Calculations with PBEsol+D3 in SIESTA 5.4.2 determine the pressure at which Al3In2As3P2 (R3m) has a lattice parameter a of 4.04 Å, to within 0.01 Å. Runs are available only at 0, 2, 4 and 8 GPa.

First run, at 4 GPa: 4.00 Å.

The result so far is too low, and pressure usually shortens the lattice parameters. This points to 0 GPa, which gives 4.07 Å.

The last two runs, joined by a straight line, put the target near 1.7 GPa. The run at 2 GPa, the closest setting available, gives 4.03 Å.

The target is 4.04 Å, and this result is within tolerance. The search ends after three runs.